The ionisation energy of 9 films with (110) faces is calculated one by one with PBE+D3 in SIESTA 5.4.2 until one comes within 0.05 eV of 5.60 eV.

The following table lists the mean nearest-neighbour distance of each candidate, taken from earlier calculations.

```
candidate      crystal structure                    film  mean nearest-neighbour distance (Å)
CsKF2(110)                P4/mmm                   5.8 Å                                 2.73
Zn5Se3O2(110)                  –  10 Å, O at the surface                                 2.20
CdO(110)             zinc blende                   7.3 Å                                 2.16
ZnSe(110)            zinc blende                   4.0 Å                                 2.43
Zn5Se3S2(110)                  –  10 Å, S at the surface                                 2.38
CdS(110)             zinc blende                   6.2 Å                                 2.51
InSb(110)            zinc blende                   7.0 Å                                 2.87
CsF(110)               rock salt                   8.5 Å                                 2.83
AlN(110)             zinc blende                   4.6 Å                                 1.84
```

Since earlier results for films with (110) faces show that those with a larger mean nearest-neighbour distance mostly have a lower ionisation energy, the mean nearest-neighbour distance of each candidate offered a guide to where its ionisation energy would lie. Starting with InSb(110), the calculation gives 4.43 eV. The result is too low. Turning to a smaller mean nearest-neighbour distance, the next candidate is CdO(110) (2.16 Å), which gives 5.59 eV. This is the crystal sought, since its result meets the target of 5.60 eV.